The task is to find, among 8 crystals of space group Pnma, one whose Debye temperature is 391 K within 20 K. The Debye temperature comes from r2SCAN calculations in VASP, run for one candidate at a time. Earlier calculations already provide the mean nearest-neighbour distance of all candidates:

```
candidate  mean nearest-neighbour distance (Å)
ZrNiSi                                   2.470
ZrMoSi                                   2.600
CaH2                                     2.290
TaPtSi                                   2.472
Mg2Ge                                    2.697
TlAgSe                                   2.863
TlAgS                                    2.722
CoAs                                     2.281
```

Earlier results for crystals of space group Pnma show that those with a larger mean nearest-neighbour distance mostly have a lower Debye temperature. That guides the choice of the next candidate. The first candidate is ZrMoSi, with a Debye temperature of 503 K. That is too high, so the next pick has a larger mean nearest-neighbour distance: TlAgS, with 2.722 Å. It gives 136 K. From the last two results, the linear estimate is a mean nearest-neighbour distance of about 2.637 Å. Among those left, Mg2Ge is nearest with 2.697 Å. It gives 361 K. No hit this time. The computed values point to a mean nearest-neighbour distance between 2.600 Å and 2.697 Å for the crystal we are after, and no remaining candidate sits in that range. Mg2Ge came closest with 361 K.